Task: determine the thickness of a film with (010) faces for which the density of states near the Fermi level of WMoSi4 (Cmmm) equals 1.09 states/eV per atom to within 0.04 states/eV per atom, using PBE calculations in GPAW 26.7.0. Restrict the search to 3.9, 7.9, 11.8 and 15.8 Å, since these are the only settings at which runs can be carried out.

A first calculation at 15.8 Å yields 0.32 states/eV per atom. Since the first run was already at an end of the range and came out too low, all remaining settings lie on one side. 11.8 Å is next and gives 0.42 states/eV per atom. The step was in the correct direction yet fell short, so we move further, to 7.9 Å, and obtain 0.49 states/eV per atom. Since the last step did not go far enough, 3.9 Å is tried next, giving 1.12 states/eV per atom. That lies within the tolerance, and the search is complete after four runs.